# Picking out one of the crystals that contain manganese with a given band gap

Here there are 13 crystals that contain manganese, and the goal is the one whose band gap comes to 4.095 eV, within 0.100 eV. Each candidate is calculated separately with LDA+U, using VASP. Before any of this, the structures had been relaxed with a different method, PBEsol.

Each candidate's mean atomic mass is already available, as listed here:

```json
[
  {"candidate": "Y2Mn2O7", "structure": "Fd-3m", "mean atomic mass (u)": 36},
  {"candidate": "MnBi2Se4", "structure": "C2/m", "mean atomic mass (u)": 113},
  {"candidate": "MnP2O6", "structure": "P-31m", "mean atomic mass (u)": 24},
  {"candidate": "DyMn2Si2", "structure": "I4/mmm", "mean atomic mass (u)": 66},
  {"candidate": "MnAsPO6", "structure": "P312", "mean atomic mass (u)": 29},
  {"candidate": "Mn4ZnCdO8", "structure": "F222", "mean atomic mass (u)": 38},
  {"candidate": "Nb2MnO6", "structure": "P4_2/mnm", "mean atomic mass (u)": 37},
  {"candidate": "Mg3MnO4", "structure": "C2/m", "mean atomic mass (u)": 24},
  {"candidate": "La2Mn2O7", "structure": "Fd-3m", "mean atomic mass (u)": 45},
  {"candidate": "Ca3MnO4", "structure": "C2/m", "mean atomic mass (u)": 30},
  {"candidate": "SrMnTeO6", "structure": "P312", "mean atomic mass (u)": 41},
  {"candidate": "BaY2MnO5", "structure": "Immm", "mean atomic mass (u)": 50},
  {"candidate": "BaSrMn2O6", "structure": "Fm-3m", "mean atomic mass (u)": 43}
]
```

Earlier results for crystals that contain manganese show that a higher mean atomic mass mostly goes with a smaller band gap, and we use that to pick the next candidate.

First up is La2Mn2O7, which gives 0.945 eV. Since that is too low, MnP2O6, with a lower mean atomic mass of 24 u, is next. Result: 4.114 eV. This is the one we wanted, and the search ends after two runs.